One candidate at a time, SevenNet-l3i5 runs in SevenNet 0.13.0 look for a crystal among 12 crystals of space group P4/mmm with a Debye temperature of 198.2 K, within 10.0 K.

Earlier calculations already provide the volumes per atom of the candidates, shown here:

| candidate | volume per atom (Å³) |
|---|---|
| TiAl6W | 15.34 |
| TaCuIr2 | 14.77 |
| CaCuSe2 | 23.15 |
| Sr2LiAuO4 | 14.46 |
| TiAlBi2O6 | 11.63 |
| KLaNb2O6 | 13.63 |
| HfCoPt6 | 15.63 |
| Zr3HfN4 | 12.12 |
| Al2NiRu | 13.06 |
| Sr2ScNbO6 | 13.79 |
| Sr2CaRu3O9 | 12.47 |
| MnPt | 15.21 |

The choice is guided by earlier results for crystals of space group P4/mmm: a larger volume per atom has mostly come with a lower Debye temperature.

1. First up is TiAlBi2O6, at 399.5 K.
2. To come down, the next choice is HfCoPt6, whose volume per atom of 15.63 Å³ is larger. It gives 273.4 K.
3. The result is too high. Next comes CaCuSe2, whose volume per atom is larger (23.15 Å³). It gives 200.2 K.

The result meets the target of 198.2 K, which ends the search with this crystal.